# Locating a crystal of required ionisation energy among single layers

Among 10 single layers we look for a crystal whose ionisation energy is 5.4 eV to within 0.1 eV. Each candidate is calculated separately with SCAN, using VASP. All calculations used structures previously relaxed with PBE. Values of band gap, known from earlier calculations, are as follows for each candidate.

```json
[
  {"candidate": "Al2SeS", "band gap (eV)": 2.4},
  {"candidate": "Pb2SO", "band gap (eV)": 1.5},
  {"candidate": "AsN", "band gap (eV)": 2.1},
  {"candidate": "Pb4SO3", "band gap (eV)": 1.8},
  {"candidate": "BiCl3", "band gap (eV)": 3.6},
  {"candidate": "GeTe", "band gap (eV)": 0.9},
  {"candidate": "PtSnS4", "band gap (eV)": 1.6},
  {"candidate": "GeSe", "band gap (eV)": 1.3},
  {"candidate": "Mo2TeS3", "band gap (eV)": 1.6},
  {"candidate": "BiBr3", "band gap (eV)": 3.2}
]
```

Among single layers, earlier results show a common trend: the larger the band gap, the higher the ionisation energy, in most cases. This trend directs the search.

We start with BiCl3, which gives 8.2 eV.

The result is above the target. The next candidate should have a smaller band gap, and Pb4SO3 (band gap 1.8 eV) gives 4.4 eV.

A linear estimate places the target near a band gap of 2.3 eV. The next candidate is Al2SeS (2.4 eV), the closest of those remaining, with a result of 6.3 eV.

From a linear estimate, the target corresponds to a band gap of roughly 2.1 eV. We therefore calculate AsN, whose band gap of 2.1 eV is nearest to this, and obtain 5.3 eV.

Since this value is within the tolerance of the target, the crystal is the one sought, found after four runs.